### Searching crystals of space group C2/m for a target band gap

We have 15 crystals of space group C2/m and want one whose band gap is 3.83 eV, give or take 0.20 eV. The band gap is calculated with HSE06 in VASP, one candidate at a time. The crystal structures were relaxed beforehand with r2SCAN.

Each candidate's mean atomic mass is known in advance, and the list is below.

| candidate | mean atomic mass (u) |
|---|---|
| RuSe4 | 83.4 |
| Zr2HfSiO8 | 43.1 |
| Ga4GeO8 | 36.9 |
| NbCuO3 | 40.9 |
| Al2GaAg3O6 | 45.3 |
| ScAl5N6 | 22.0 |
| Zn2CdC3N6 | 30.3 |
| In2Ge2O7 | 44.3 |
| Y2Si2O7 | 31.5 |
| InSb | 118.3 |
| YSc4AlIn2N8 | 39.8 |
| Li2ScAsS4 | 32.7 |
| SnPb5Se6 | 135.7 |
| FeRuBi2O6 | 67.1 |
| VGaO4 | 30.8 |

Earlier results for crystals of space group C2/m show that those with a higher mean atomic mass mostly have a smaller band gap. We use this to guide the choice. The first candidate is VGaO4, and it gives 3.62 eV. Since we fell short, the next candidate is Zn2CdC3N6, whose mean atomic mass is lower at 30.3 u. It comes out at 3.49 eV. Contrary to the rule of thumb, Zn2CdC3N6 took us further from the target. Clearly the mean atomic mass doesn't decide everything, and the search goes on. To bring the value up to the target, we chose a crystal with a lower mean atomic mass, namely ScAl5N6 at 22.0 u. The result is 3.96 eV. This is the one we were looking for, found after three runs.